### Selection from crystals that contain aluminium by shear modulus

The search covers 14 crystals that contain aluminium, with the aim of finding a shear modulus of 45 GPa (tolerance 3 GPa). Candidates were calculated one after another with CHGNet 0.3.0 in the chgnet package. The table below lists the volume per atom of each candidate as known from earlier calculations.

```json
[
  {"candidate": "AlRh (CsCl type)", "volume per atom (Å³)": 13.57},
  {"candidate": "Al2CuO4 (spinel)", "volume per atom (Å³)": 9.68},
  {"candidate": "InAlSb2 (P3m1)", "volume per atom (Å³)": 33.16},
  {"candidate": "La3Al2FeO9 (P4/mmm)", "volume per atom (Å³)": 11.48},
  {"candidate": "Al3InP4 (P-43m)", "volume per atom (Å³)": 21.91},
  {"candidate": "Sr2VAlO6 (Fm-3m)", "volume per atom (Å³)": 11.34},
  {"candidate": "GaAlAs2 (P-4m2)", "volume per atom (Å³)": 23.71},
  {"candidate": "AlGaIn2N4 (Pm)", "volume per atom (Å³)": 13.35},
  {"candidate": "AlAs (wurtzite)", "volume per atom (Å³)": 23.55},
  {"candidate": "NaLaTaAlO6 (F-43m)", "volume per atom (Å³)": 11.77},
  {"candidate": "CdAl2O4 (spinel)", "volume per atom (Å³)": 10.85},
  {"candidate": "AlIr (CsCl type)", "volume per atom (Å³)": 13.72},
  {"candidate": "La2ScAlO6 (P4/mmm)", "volume per atom (Å³)": 12.28},
  {"candidate": "AlIn3N4 (R3m)", "volume per atom (Å³)": 14.66}
]
```

The choice of candidates relied on earlier results for crystals that contain aluminium, in which the shear modulus is mostly lower where the volume per atom is larger.

First, La2ScAlO6 was calculated. The result is 74 GPa. The result is too high. The next candidate, Al3InP4, has a larger volume per atom (21.91 Å³) and gives 14 GPa. From a straight line through the previous two results, the target corresponds to a volume per atom of about 16.93 Å³. AlIn3N4, at 14.66 Å³, is nearest among those left. Its result is 22 GPa. To raise the result, a candidate with a smaller volume per atom was selected: AlGaIn2N4, with 13.35 Å³. It gives 45 GPa. With this result within the tolerance, the search is complete. It required four runs.